### Searching films with (0001) faces for a target work function

Which of these 9 films with (0001) faces has a work function of 4.42 eV, within 0.02 eV? I calculated the work function with PBE in VASP, one candidate at a time. From earlier calculations I have the mean nearest-neighbour distance for every candidate:

```
candidate,crystal structure,film,mean nearest-neighbour distance (Å)
Ti3Sn(0001),P6_3/mmc,4.8 Å,2.761
ZnIr2Si2(0001),P-3m1,11.0 Å,2.433
TiCoO3(0001),R-3,9.3 Å,1.899
CrW4(0001),R-3m,13.5 Å,2.617
Al3Pd2(0001),P-3m1,5.2 Å,2.570
Ag(0001),R-3m,14.6 Å,2.913
Zr(0001),hcp,15.4 Å,3.099
TlMo3Te3(0001),P6_3/m,11.5 Å,2.823
GaCu3(0001),P6_3/mmc,6.4 Å,2.616
```

The choice follows a trend seen earlier among films with (0001) faces, where a larger mean nearest-neighbour distance mostly goes with a smaller work function.

1. The search starts at GaCu3(0001), whose work function is 4.71 eV.
2. Since the result is above the target, I picked TlMo3Te3(0001), with a larger mean nearest-neighbour distance of 2.823 Å. Its result is 4.52 eV.
3. A straight line through the last two results puts the target at a mean nearest-neighbour distance of about 2.932 Å. The nearest candidate left is Ag(0001) (2.913 Å), and it gives 4.41 eV.

This is the crystal I was looking for, so the search ends here.